# Crystals of space group R3m that contain oxygen: finding a crystal by its minimum direct gap

We have 15 crystals of space group R3m that contain oxygen. We want one whose minimum direct gap is 3.0 eV, give or take 0.1 eV. Candidates are calculated one by one with r2SCAN+D3(BJ)-ATM in the unnamed code. Earlier calculations give the volume per atom of each candidate. They are listed below.

| candidate | volume per atom (Å³) |
|---|---|
| KLiNb2O6 | 12.66 |
| BaTiO3 | 12.90 |
| Zn3CdSiSnO8 | 11.13 |
| ZnAlInO4 | 11.11 |
| RbBrO3 | 17.60 |
| CsKNb2O6 | 13.98 |
| KBrO3 | 16.53 |
| InGaZnO4 | 11.58 |
| KNbO3 | 12.91 |
| BaSrTi2O6 | 12.38 |
| RbTaO3 | 13.17 |
| Ga2O3 | 10.14 |
| ZrHf2TiO8 | 10.39 |
| KNaNb2O6 | 12.64 |
| AlInCdO4 | 12.15 |

Earlier results for crystals of space group R3m that contain oxygen show a pattern. Those with a larger volume per atom mostly have a larger minimum direct gap. This guides our choice. The first candidate is BaSrTi2O6. Its minimum direct gap comes out at 2.6 eV. A larger volume per atom should bring the value up. So we try RbTaO3, at 13.17 Å³. The result is 3.5 eV. The last two results, joined by a straight line, point to a volume per atom of roughly 12.73 Å³. Next: KLiNb2O6 (12.66 Å³), result 3.0 eV. This crystal meets the target of 3.0 eV. The search is complete.